Finding the pressure at which HfN (rock salt) has the required Drude plasma energy

This section looks for the pressure at which the Drude plasma energy of HfN (rock salt) is 9.19 eV, within 0.01 eV. All runs use PBE in VASP. The accessible settings are limited to 0, 1.5, 3 and 4.5 GPa, and no intermediate values can be run.

A first run at 3 GPa yields 9.23 eV. To find the direction, a second run is made at 1.5 GPa, because the first value is too high. The result is 9.19 eV. This meets the target of 9.19 eV within the tolerance, and no further runs are needed after two runs.